The aim is to find, among 10 crystals of space group Fm-3m, one with a formation energy of 0.7030 eV/atom (tolerance 0.1000 eV/atom). Each candidate is calculated in turn with vdW-DF-cx in SIESTA.

Listed below is the mean atomic mass of each candidate, already known:

| candidate | mean atomic mass (u) |
|---|---|
| BaNb2PbO6 | 62.6 |
| NiCu6Pt | 79.4 |
| CaTiF6 | 25.2 |
| LaMg3 | 53.0 |
| AgW3 | 164.8 |
| Cs2AgPdF6 | 59.4 |
| Ba2HfTiO6 | 59.7 |
| Cu6PdPt | 85.3 |
| CaHfF6 | 41.6 |
| K3LaI6 | 101.8 |

Among crystals of space group Fm-3m, a higher mean atomic mass has mostly gone with a higher formation energy in earlier results. The choice follows this.

First up is BaNb2PbO6: -2.7143 eV/atom.

Since the value is too low, we pick AgW3 with its higher mean atomic mass (164.8 u) and obtain 0.6751 eV/atom.

The target, 0.7030 eV/atom, is met within tolerance, so the search ends with this crystal after two runs.